Which pressure brings the minimum direct gap of HfGeO4 (I4_1/a) to 5.29 eV, within 0.02 eV? LAK calculations in VASP 6.6.1 are made at several settings to find out. The available settings are limited to 0, 5, 10 and 20 GPa.

At 0 GPa, the first result is 5.16 eV.

With the extreme setting, the first result was too low. The search therefore continued on the one remaining side with 5 GPa, which gave 5.30 eV.

This is within the tolerance. The search ends after two runs.